Biaxial strain in the (001) plane required for a given volume per atom of AlGa5P6 (Pm)

This entry determines the biaxial strain in the (001) plane at which the volume per atom of AlGa5P6 (Pm) reaches 19.65 Å³, within 0.09 Å³, using PBEsol calculations in VASP 6.6.1. Calculations are available only at the following settings: -3, -1.5, 0, +1.5 and +3 %.

A first calculation at +3 % returns 21.09 Å³. The value so far is too high. Since stretching a crystal usually gives it more volume, the next setting is 0 %, on the side this points to. It gives 20.15 Å³. A straight line through the last two runs reaches the target at about -1.6 %. The nearest available setting is -1.5 %, which gives 19.69 Å³. With that, the result lies within the tolerance, and the search stops after three runs.